# Screening crystals of space group R3m by minimum direct gap

I wanted to find, among 13 crystals of space group R3m, one with a minimum direct gap of 0.52 eV give or take 0.09 eV. Each candidate was calculated in turn with mBEEF in VASP 6.6.1.

Earlier calculations give the mean nearest-neighbour distance of each candidate, listed in the table below.

```
candidate  mean nearest-neighbour distance (Å)
Ba2AuN                                    2.94
GaAlAs2                                   2.45
ScAlIn2N4                                 2.21
CdHgS2                                    2.56
GeTe                                      2.85
ScGaIn2N4                                 2.24
Ca2AuN                                    2.63
ZnAlPS                                    2.32
ZnAlSbS                                   2.42
Si7Ge                                     2.35
KNbO3                                     2.04
GaAlP2                                    2.36
Si7Sn                                     2.37
```

Earlier results for crystals of space group R3m suggest that the minimum direct gap is mostly smaller when the mean nearest-neighbour distance is larger. That guided my choice. I began with Ca2AuN. Its minimum direct gap comes out at 0.95 eV. This is too high, so a crystal with a larger mean nearest-neighbour distance is next: GeTe, with 2.85 Å. It gives 0.50 eV. That matches 0.52 eV, so this is the crystal I was after, found in two runs.